**Density of B2SbAs (P-4m2) as a function of biaxial strain in the (100) plane**

The question is: what biaxial strain in the (100) plane brings the density of B2SbAs (P-4m2) to 5.607 g/cm³, to within 0.020 g/cm³? The calculations use PBEsol in VASP. For this question, the set of allowed settings is fixed: 0, +1, +2 and +3 %.

We start at +1 %. The result is 5.669 g/cm³.

At this point the result is too high. It is known that stretching a crystal usually lowers its density. Applying this, the next setting is +2 %, and the run gives 5.574 g/cm³. No available setting meets the tolerance. The settings +1 % and +2 % are neighbours, and the target of 5.607 g/cm³ falls between their results. Of these, +2 % comes closest, with 5.574 g/cm³. Linear interpolation between them places the target at about +1.7 %.